**Finding a given net spin moment per atom among crystals that contain ruthenium**

Which of 11 crystals that contain ruthenium comes to a net spin moment per atom of 0.4 μB, give or take 0.1 μB? To find out, PBEsol calculations in the unnamed plane-wave code are run for one candidate at a time. The table below lists the mean nearest-neighbour distance for each candidate, taken from earlier calculations.

| candidate | mean nearest-neighbour distance (Å) |
|---|---|
| HoRu2Ge2 (I4/mmm) | 2.5771 |
| NbRuO4 (Cmmm) | 1.9964 |
| CaRuO3 (Pnma) | 2.0370 |
| NbRu2N3 (I4/mmm) | 2.0913 |
| TiAlRu (I4mm) | 2.5977 |
| HfRuPb2O6 (P4/mmm) | 2.1555 |
| SrCaRu2O6 (P4/nbm) | 2.0597 |
| VRuGe2 (Heusler) | 2.6255 |
| Sr2ZrRuO6 (I4/m) | 2.1083 |
| Mn3Co2RuGe6 (Cmmm) | 2.4408 |
| Ba2TiRuO6 (Fm-3m) | 2.1431 |

The choice is guided by earlier results for crystals that contain ruthenium, in which the mean nearest-neighbour distance and the net spin moment per atom mostly rise together.

Starting with Sr2ZrRuO6, the calculation gives 0.2 μB.

To bring the result up, a crystal with a larger mean nearest-neighbour distance is needed, and Mn3Co2RuGe6, with a mean nearest-neighbour distance of 2.4408 Å, gives 0.5 μB.

This result lies within the tolerance, and the crystal is the one sought.